# Picking from crystals of two elements the crystal closest to a target volume per atom

Question: which of 14 crystals of two elements has a volume per atom of 19.4 Å³, within 0.7 Å³? We calculate the volume per atom with rSCAN in GPAW, one candidate at a time. The mean atomic mass of every candidate is already known:

```
candidate    structure  mean atomic mass (u)
ZnO          CsCl type                    41
LaH2          fluorite                    47
TiGe       zinc blende                    60
CsF          rock salt                    76
MgO          rock salt                    20
SnO2          fluorite                    50
CrSi2           P6_422                    36
GaGe       zinc blende                    71
PbS          rock salt                   120
GaAs         rock salt                    72
ZnTe         rock salt                    96
TiC          rock salt                    30
SrC2            I4/mmm                    37
AlP        zinc blende                    29
```

Among crystals of two elements, a higher mean atomic mass has mostly gone with a larger volume per atom in earlier results, so the search uses that.

Starting with TiC, we get a volume per atom of 10.1 Å³.

Too low. So next a crystal with a higher mean atomic mass: GaGe, whose mean atomic mass is 71 u. It gives 23.5 Å³.

The last two results, on a straight line, point to a mean atomic mass of about 58 u. TiGe is closest with 60 u and gives 24.6 Å³.

The rule of thumb fails for TiGe: its result moves away from the target. The mean atomic mass is not the whole story, and we keep going. Since that is too high, we pick a crystal with a lower mean atomic mass, namely SrC2 at 37 u. It gives 19.0 Å³.

This crystal meets the condition, and the search ends here.